Which of the 11 crystals of four elements has a maximum zone-centre phonon frequency without LO shift of 222.28 cm⁻¹, to within 20.00 cm⁻¹? The maximum zone-centre phonon frequency without LO shift is calculated for one candidate at a time with MACE-MPA-0 in MACE 0.3.16. Each candidate's volume per atom has already been calculated. The values are summarised in the table below.

```
candidate    structure  volume per atom (Å³)
Al3In2As3N2        R3m                 20.11
TiAg2HgO4        P-3m1                 14.45
YAl3Ga2N6           Cm                 12.05
Zr2HfNbO8         Pmm2                 11.40
Th2SbIO2          P4mm                 21.65
InAgAsCl           R3m                 28.91
Sc2InBN4            Cm                 12.53
Co2PdPtSi4          Pm                 13.29
PtIr3Si2Ge2       Amm2                 14.53
GaIn3Sb2As2       P3m1                 31.54
Ta4GeSnC4         Imm2                 16.27
```

The search draws on a trend seen in earlier results for crystals of four elements, where a larger volume per atom mostly comes with a lower maximum zone-centre phonon frequency without LO shift. The calculation for Co2PdPtSi4, the first candidate, yields a maximum zone-centre phonon frequency without LO shift of 402.93 cm⁻¹. The result lies above the target. We therefore move to a larger volume per atom and try Ta4GeSnC4 (16.27 Å³), which gives 540.16 cm⁻¹. Against the rule of thumb, Ta4GeSnC4 takes the value further from the target. Clearly the volume per atom is not all that matters, and the search goes on. As the value exceeds the target, a crystal with a larger volume per atom is chosen next. This is InAgAsCl, at 28.91 Å³, and the result is 218.53 cm⁻¹. With 218.53 cm⁻¹, InAgAsCl is within tolerance of the target. In total, three runs were needed.